Thickness of a film with (001) faces required for a target density of states near the Fermi level in HfSi2 (Cmcm)

Calculations with PBEsol, carried out in GPAW 26.7.0, were used to determine the thickness of a film with (001) faces at which the density of states near the Fermi level of HfSi2 (Cmcm) equals 0.60 states/eV per atom within 0.01 states/eV per atom. Results exist for the settings 3.6, 5.5, 7.3 and 9.1 Å only. Intermediate settings were not computed.

Starting at 9.1 Å, the value obtained is 0.34 states/eV per atom.

A value that is too low at the outermost setting leaves only one direction open. This was the outcome of the first run, and the search continued with 5.5 Å, which gave 0.44 states/eV per atom.

The last step moved in the right direction but not far enough. The next run, at 3.6 Å, gives 0.60 states/eV per atom.

This is within the tolerance, and the search ends here.